# Identifying a crystal with a specified shear modulus among crystals that contain molybdenum

Which of 15 crystals that contain molybdenum has a shear modulus of 147 GPa, within 5 GPa? Candidates are calculated one at a time with PET-OMat-S in UPET. Values of the formation energy from earlier calculations are available for the candidates and are summarised below.

```
candidate           formation energy (eV/atom)
Ti4MoN5 (P-6m2)                         -1.325
Ta3Ir4MoSi4 (Pm)                        -0.744
Cr2WMoN4 (Fmm2)                         -0.434
NbMo (P4/nmm)                           -0.069
MoP (I4_1md)                            -0.639
TaMo2CN2 (P3m1)                         -0.548
ZrMo2N3 (P6_322)                        -0.788
ZrNbMo2N4 (P2/m)                        -0.792
TiMoN2 (P-3m1)                          -1.009
RuMoSi (P-62m)                          -0.348
TiAl5AgMo (P4/mmm)                      -0.236
Ta5MoN6 (P-6m2)                         -1.051
TiCoPtMo (F-43m)                        -0.253
AlMo3 (Fm-3m)                            0.008
ZrMo2CN2 (I4/mmm)                       -0.468
```

The choice was guided by earlier results for crystals that contain molybdenum, in which a higher formation energy mostly comes with a lower shear modulus.

The first calculation is for ZrNbMo2N4 and gives 175 GPa. The result is too high, so a crystal with a higher formation energy is chosen next: TaMo2CN2, with -0.548 eV/atom. It gives 188 GPa. Contrary to the rule of thumb, TaMo2CN2 gives a value further from the target, so formation energy is not the only factor. Because the result is too high, TiAl5AgMo is calculated next, as its formation energy of -0.236 eV/atom is higher. It gives 65 GPa. A straight line through the last two results puts the target at a formation energy of about -0.444 eV/atom. Of the crystals left, Cr2WMoN4 comes nearest, at -0.434 eV/atom, and gives 144 GPa. The search ends here, as this crystal fits the target. In total, four runs were made.